Tuning of LaYTi2O6 (P4/mmm) toward a target mean nearest-neighbour distance by means of the pressure

The pressure at which the mean nearest-neighbour distance of LaYTi2O6 (P4/mmm) reaches 2.0753 Å, within 0.0010 Å, is determined from calculations with PBEsol in VASP 6.6.1. Only the settings 0, 3, 6 and 9 GPa could be sampled in the runs.

The initial run is performed at 0 GPa and gives 2.0947 Å. The last value was found to be too high. This points to the side of 6 GPa, because pressure usually brings the atoms closer together, and a value of 2.0751 Å was obtained with that setting. The result therefore agrees with the target of 2.0753 Å within the tolerance, so no further runs were made. In total, two runs were required.